The task: find the share of Zn replaced by Hg that gives ZnTe (zinc blende) a Grüneisen parameter of 0.857, within 0.010. We use PBEsol in Quantum ESPRESSO. Only the settings 0, 25, 50, 75 and 100 % are available for a run, and the search stays within them.

The first run, at 50 %, gives 0.762. This is too low, and a single run does not show which way to go. A second run at 0 % gives 0.855. The result falls within the tolerance, which completes the search.